Crystals of space group Imm2: screening by effective electron mass

Which of 10 crystals of space group Imm2 has an effective electron mass of 0.937 mₑ, within 0.030 mₑ? To answer this, the effective electron mass is computed for each candidate in turn, with r2SCAN in VASP. Values of minimum direct gap from earlier calculations are available for all candidates and are given below.

\begin{tabular}{lr}
\hline
candidate & minimum direct gap (eV) \\
\hline
Li2SnTe3 & 0.807 \\
In2BP3 & 0.863 \\
BeCd2SeS2 & 2.063 \\
Zr2Si3O10 & 5.954 \\
MgSc2HfO6 & 3.584 \\
Zr2SiSnO8 & 3.100 \\
Mg2Hg3O5 & 0.600 \\
SiCO4 & 6.092 \\
Zn3Sn2O5 & 2.314 \\
Al3SbAs2 & 1.369 \\
\hline
\end{tabular}

The choice was guided by a trend found in earlier results for crystals of space group Imm2: where the minimum direct gap is larger, the effective electron mass is mostly larger as well.

The first calculation, for Zn3Sn2O5, yields an effective electron mass of 0.473 mₑ. Since the result is too low, Zr2Si3O10 is chosen next for its larger minimum direct gap of 5.954 eV. Its calculated value is 0.942 mₑ. Its value lies within the tolerance, and it is thus the crystal sought.